For SnSb (rock salt), the aim is a mean nearest-neighbour distance of 3.0577 Å, within 0.0010 Å, and the quantity to be varied is the biaxial strain in the (001) plane. The calculations were carried out at the r2SCAN level in GPAW 26.7.0. Calculations are, however, available only at 0, +1, +2 and +3 %, so the answer must be drawn from these settings alone.

The first run, at +2 %, gives 3.0512 Å. The value falls short of the target. Since one run alone does not reveal the direction of change, a further calculation is performed at 0 %, yielding 3.0646 Å. A straight line through the last two runs reaches the target at about +1.0 %. The nearest available setting is +1 %, which gives 3.0581 Å. The result lies within the tolerance, so no further runs are needed.